The task: find the strain along [100] under uniaxial stress that gives Si5Ge5SnC (Pm) a volume per atom of 20.30 Å³, within 0.02 Å³. We calculate with PBEsol in the unnamed plane-wave code. Only a fixed set of settings is available: -2, -1, 0, +1 and +2 %.

We start at +2 %. The result is 20.39 Å³. Physics points the way here: stretching a crystal usually gives it more volume. With the value too high, we pick 0 %. The result is 20.20 Å³. The last two runs give a linear estimate of about +1.1 %. We choose +1 %, the closest setting, and find 20.29 Å³. This lies within the tolerance of the target, so the search ends.